## Matching a required band gap within a set of crystals that contain zinc

The task is to find which of 9 crystals that contain zinc has a band gap of 1.6 eV, within 0.1 eV. The band gap is calculated with r2SCAN in GPAW, one candidate at a time.

For each candidate, the formation energy is already known from previous calculations, and the table below gathers them.

| candidate | structure | formation energy (eV/atom) |
|---|---|---|
| Zn4TeSe2S | P-42m | −0.7878 |
| ZnCdHgSe3 | Cm | −0.6196 |
| Zn2Ge2N3Cl3 | R3 | −0.3635 |
| Mg3Zn2CdTe6 | Pm | −0.7943 |
| ZnAg2SnH8 | P3m1 | 0.4743 |
| MgZnCo2F10 | C2 | −2.5511 |
| ZnAg3 | P6_3/mmc | −0.0035 |
| Zn2BeS3 | P3m1 | −1.0447 |
| BaSrZnP2 | Cmc2_1 | −1.1066 |

For crystals that contain zinc, previous results indicate that the formation energy and the band gap tend to move in opposite directions, those with a higher formation energy mostly having a smaller band gap. We use this to pick candidates. First we calculate ZnAg2SnH8, which gives 0.0 eV. Too low. Following the rule of thumb, we choose Mg3Zn2CdTe6, whose formation energy of −0.7943 eV/atom is lower, and find 1.8 eV. A straight line through the last two results puts the target at a formation energy of about −0.6533 eV/atom. Of the remaining candidates, ZnCdHgSe3 comes nearest, at −0.6196 eV/atom, and it gives 0.6 eV. Since the value is too low, the next candidate is Zn4TeSe2S, with a lower formation energy of −0.7878 eV/atom. Its result is 1.6 eV. With this, the crystal that matches the target of 1.6 eV has been found.